# Adjustment of biaxial strain in the (001) plane to set the volume per atom of Ga3As2N (I-4m2)

This section finds, by PBEsol calculations in VASP 6.6.1, the biaxial strain in the (001) plane at which the volume per atom of Ga3As2N (I-4m2) comes within 0.020 Å³ of 18.611 Å³. Calculations are available only at -0.8, 0, +0.8 and +1.6 %.

The first run, at 0 %, gives 18.335 Å³. The result is too low. The next setting, +0.8 %, was taken on the side indicated by the fact that stretching a crystal usually gives it more volume. It gave 18.478 Å³. A straight line through the last two runs reaches the target at about +1.54 %. The nearest available setting is +1.6 %, which gives 18.618 Å³. The deviation from the target 18.611 Å³ is within the tolerance, so the search stops here.